### Thickness of a film with (110) faces as a control on the band gap of InAs (zinc blende)

This exercise finds the thickness of a film with (110) faces giving InAs (zinc blende) a band gap of 1.6 eV, within 0.1 eV. All runs are PBEsol calculations in Quantum ESPRESSO 7.5. The choice of settings is limited to 4.3, 8.6, 12.9 and 17.2 Å.

Starting at 12.9 Å gives 0.5 eV. This is too low, and one run does not show which way to go. A second run at 17.2 Å gives 0.4 eV. Moving this way made things worse, so we turn to 8.6 Å. This gives 0.8 eV. The step helped but was too small. At 4.3 Å the result is 1.5 eV. The deviation from the target of 1.6 eV is within the tolerance, so no further runs are needed.